### Matching a required minimum direct gap within crystals that contain germanium

For 9 crystals that contain germanium, the minimum direct gap is computed one by one with PBE+D3(BJ) using SIESTA, until a value of 1.4 eV within 0.1 eV is found. Earlier calculations have given the mean nearest-neighbour distance for every candidate. These values are collected below.

| candidate | structure | mean nearest-neighbour distance (Å) |
|---|---|---|
| ZnGeN2 | Pna2_1 | 1.9171 |
| GeSiC2 | P3m1 | 1.9213 |
| MgGeN2 | R-3m | 2.0998 |
| KAgGeF6 | F-43m | 2.0491 |
| KAgGeS3 | P2_1 | 2.4302 |
| Mg3GeO4 | Cmmm | 2.1505 |
| MgZnGe2O6 | R3 | 1.9261 |
| NaAgGeS3 | P2_1 | 2.3570 |
| CaGeO3 | R-3c | 1.8600 |

Earlier results for crystals that contain germanium show that a larger mean nearest-neighbour distance mostly goes with a smaller minimum direct gap. This is used to guide the choice of candidates. Starting with CaGeO3, the result is 2.8 eV. Too high a value calls for a larger mean nearest-neighbour distance, and NaAgGeS3, with 2.3570 Å, is calculated next, yielding 1.4 eV. This crystal is accordingly taken as the one that was looked for, and no further crystals are examined.